## Crystals that contain oxygen: search by band gap

Target: a band gap of 5.294 eV ± 0.200 eV, among 14 crystals that contain oxygen. Each band gap is calculated individually with PBE0@PBE in GPAW. Structure relaxation was done earlier, with PBEsol.

Known values of the mean atomic mass for the candidates:

| candidate | structure | mean atomic mass (u) |
|---|---|---|
| Li4TeO5 | P-1 | 24 |
| Al3GaO6 | R32 | 25 |
| Al4Bi2O9 | Pbam | 45 |
| GeSnO4 | Pmn2_1 | 43 |
| Hf2SiGeO8 | P3m1 | 49 |
| Ca3P2O8 | R-3m | 24 |
| Mg3Zn2O5 | Immm | 28 |
| Nb2O5 | I4/mmm | 38 |
| KNaI2O8 | R-3m | 37 |
| Lu2TaAsO8 | Cm | 61 |
| HfZnO3 | R-3c | 58 |
| BaSrBi4O12 | P2/m | 70 |
| SiCO4 | P6_3mc | 17 |
| AlInO3 | R-3c | 38 |

Earlier results for crystals that contain oxygen show that those with a higher mean atomic mass mostly have a smaller band gap. This guides the choice of the next candidate. We start with HfZnO3. Its band gap comes out as 6.049 eV. Above the target, so the search turns to a higher mean atomic mass. Lu2TaAsO8, at 61 u, yields 5.366 eV. The search therefore ends here, with this crystal as the one sought.